We seek the strain along [11-20] under uniaxial stress that brings the density of states near the Fermi level of ZrTi5 (P-6m2) to 1.064 states/eV per atom, within 0.004 states/eV per atom, using PBEsol calculations in VASP 6.6.1. Restriction: the setting is limited to 0, +1, +2 and +3 %.

At +1 %, the first run gives 1.034 states/eV per atom. The result falls short of the target. To find the direction, a second run is made at +2 %, giving 1.061 states/eV per atom. The target is 1.064 states/eV per atom, and this result is within the tolerance. Total: two runs.